## Formation energy across crystals of three elements

Which of 8 crystals of three elements has a formation energy of -0.784 eV/atom, within 0.020 eV/atom? Candidates are calculated one at a time with PBEsol in GPAW.

Known mean nearest-neighbour distances of the candidates, taken from earlier calculations:

| candidate | mean nearest-neighbour distance (Å) |
|---|---|
| Ga2TeS2 (I4/mmm) | 2.6545 |
| Hf2VRh (P4/mmm) | 2.8027 |
| ZnSnSe2 (P-4m2) | 2.5697 |
| ZrTiC2 (Pmmn) | 2.2020 |
| ZnCd2S3 (P3m1) | 2.4171 |
| YAlSi (Cmcm) | 2.7252 |
| Pt3IrGe4 (Pm) | 2.4679 |
| Ti2VC3 (P-3m1) | 2.1113 |

Previous data on crystals of three elements link a larger mean nearest-neighbour distance to a higher formation energy in most cases, and that steers which candidate comes next.

1. First candidate: Ga2TeS2, with a formation energy of -0.129 eV/atom.
2. The result lies above the target, so the search moves to a smaller mean nearest-neighbour distance. Ti2VC3, at 2.1113 Å, gives -0.776 eV/atom.

Close enough to -0.784 eV/atom. This crystal is the one, found after two runs.